The task: find, among 11 films with (001) faces that contain oxygen, one with an ionisation energy of 4.6 eV, to within 0.1 eV. Each candidate is calculated separately with PBEsol in SIESTA. Earlier calculations give the mean nearest-neighbour distance of each candidate:

<table>
<tr><th>candidate</th><th>crystal structure</th><th>film</th><th>mean nearest-neighbour distance (Å)</th></tr>
<tr><td>CsReO4(001)</td><td>I4_1/amd</td><td>11.0 Å</td><td>1.9567</td></tr>
<tr><td>LaNbO4(001)</td><td>I4_1/a</td><td>8.8 Å</td><td>1.9592</td></tr>
<tr><td>CsClO4(001)</td><td>F-43m</td><td>4.0 Å</td><td>1.7850</td></tr>
<tr><td>NaIO4(001)</td><td>I4_1/a</td><td>5.9 Å</td><td>1.9348</td></tr>
<tr><td>ScTaO4(001)</td><td>P2/c</td><td>7.6 Å</td><td>1.9206</td></tr>
<tr><td>BaLaHfBiO6(001)</td><td>–</td><td>9 Å, Bi at the surface</td><td>2.1651</td></tr>
<tr><td>BaLa2HfO6(001)</td><td>–</td><td>9 Å, La at the surface</td><td>2.1691</td></tr>
<tr><td>Ta2O5(001)</td><td>C2/m</td><td>6.9 Å</td><td>1.9072</td></tr>
<tr><td>LiGaO2(001)</td><td>I4_1/amd</td><td>6.4 Å</td><td>1.9909</td></tr>
<tr><td>BaLaYHfO6(001)</td><td>–</td><td>9 Å, Y at the surface</td><td>2.1598</td></tr>
<tr><td>SnO2(001)</td><td>rutile</td><td>8.0 Å</td><td>2.0354</td></tr>
</table>

In films with (001) faces that contain oxygen, mean nearest-neighbour distance and ionisation energy mostly move in opposite directions: a larger mean nearest-neighbour distance goes with a lower ionisation energy. Earlier results show this, and we use it here. The first candidate is ScTaO4(001). Its ionisation energy comes out at 6.3 eV. This is too high. So the next crystal should have a larger mean nearest-neighbour distance. We take BaLaYHfO6(001), with mean nearest-neighbour distance 2.1598 Å. It gives 4.6 eV. This crystal meets the target of 4.6 eV. The search ends after two runs.